We searched 10 crystals of space group I4_1/a for one with a lattice parameter a of 5.1031 Å, to within 0.0500 Å. Candidates were calculated one after the other with PBEsol in SIESTA. The following table gives the known mean atomic mass of each candidate.

| candidate | mean atomic mass (u) |
|---|---|
| HfSnO4 | 60 |
| LiLuF4 | 43 |
| SrAu2Se4 | 114 |
| LaNbO4 | 49 |
| AuSn4 | 134 |
| VInO4 | 38 |
| MoPbO4 | 61 |
| YVO4 | 34 |
| NaReO4 | 46 |
| In4Au | 131 |

In earlier results for crystals of space group I4_1/a, the mean atomic mass and the lattice parameter a mostly rise together, so that a higher mean atomic mass goes with a larger lattice parameter a. We use this to pick candidates. The search begins with SrAu2Se4. Its lattice parameter a is 7.4332 Å. Since the result is too high, we moved to a lower mean atomic mass and calculated YVO4 (34 u), obtaining 5.0110 Å. The linear estimate based on the last two results is a mean atomic mass of about 37 u. We therefore calculated VInO4, whose mean atomic mass of 38 u is the closest among those left, and obtained 4.9253 Å. For VInO4, the value moved away from the target instead of toward it. Clearly the mean atomic mass is not the only factor, but the search goes on. Since the result is too low, we moved to a higher mean atomic mass and calculated LaNbO4 (49 u), obtaining 5.3792 Å. A linear estimate from the last two results places the target near a mean atomic mass of 42 u. The closest remaining candidate is LiLuF4, at 43 u, which gives 5.1358 Å. This crystal therefore meets the requirement, and no further candidates need to be calculated.